**Finding the biaxial strain in the (0001) plane that gives ZrMo2O8 (P-3m1) the wanted in-plane stress**

Calculations with VASP at the PBE+D3(BJ) level are employed to determine the biaxial strain in the (0001) plane at which the in-plane stress of ZrMo2O8 (P-3m1) equals −1.11 GPa within 0.20 GPa. Because runs can be performed only at -1.5, -0.75, +0.75 and +1.5 %, the discussion that follows is confined to these settings.

At −0.75 %, the initial calculation yields −0.82 GPa. The result so far was too high, and since more stretching needs more tensile stress, the next run used −1.5 %, which gave −1.61 GPa. The search thus closed without success. Between the adjacent settings −1.5 % and −0.75 % the result passes through the target of −1.11 GPa, yet neither of them lies within the tolerance. The nearer is −0.75 %, which gives −0.82 GPa, and linear interpolation between the two results points to a setting of about −1.03 %.